The target is a Drude plasma energy of 7.628 eV for NbC (rock salt), with a tolerance of 0.010 eV. The setting to be varied is the biaxial strain in the (001) plane. All runs use r2SCAN in the unnamed code. Calculations are available only at the following settings: 0, +1, +2 and +3 %.

The first setting is +3 %. It gives 7.396 eV. The value from the first run is too low. That run used the outermost setting, so nothing lies further in that direction. We therefore turn to +2 %, and obtain 7.480 eV. The last two runs define a straight line. It meets the target at roughly +0.2 %. The closest setting available is 0 %, with a result of 7.633 eV. This lies within the tolerance of the target, so the search ends.